LDA calculations in VASP, one candidate at a time, seek an effective electron mass of 0.916 mₑ (within 0.030 mₑ) among 12 crystals that contain silicon.

Values of band gap for the candidates, taken from earlier calculations:

\begin{tabular}{lr}
\hline
candidate & band gap (eV) \\
\hline
ZnSiN2 (P3m1) & 0.9 \\
Zn4SiGe3N8 (P1) & 2.5 \\
TaAlSiGeO8 (I-4m2) & 3.7 \\
HfPtSi (half-Heusler) & 1.4 \\
SiC (zinc blende) & 1.3 \\
Hf3Si3N8 (R3) & 2.7 \\
Si7SnC8 (F-43m) & 1.4 \\
SiGeSnN4 (P2\_1/m) & 1.9 \\
BaSr2Al3Si3H3 (R3) & 0.5 \\
SiGe (zinc blende) & 0.4 \\
Ba4ZrHfSi4O16 (P4) & 4.3 \\
Zr3Si3N8 (P-6) & 2.1 \\
\hline
\end{tabular}

In earlier results for crystals that contain silicon, the effective electron mass is mostly larger where the band gap is larger. Candidates are chosen accordingly. Starting with SiC gives 0.291 mₑ. The result is too low, so TaAlSiGeO8 follows, with a larger band gap of 3.7 eV. It yields 0.923 mₑ. With the result inside the tolerance of the target, this crystal is the one sought. The search took two runs.